The aim is to find the pressure at which the density of Ni3Ge (Cu3Au type) reaches 9.49 g/cm³, within 0.01 g/cm³. Calculations with AM05 in SIESTA are used. Results can be obtained for 0, 2, 4, 6 and 8 GPa, but not for intermediate or other settings.

The first run, at 0 GPa, gives 9.41 g/cm³. As the value is too low and pressure raises the density, the next run uses 2 GPa. The result is 9.49 g/cm³. This satisfies the target within tolerance, and the search ends.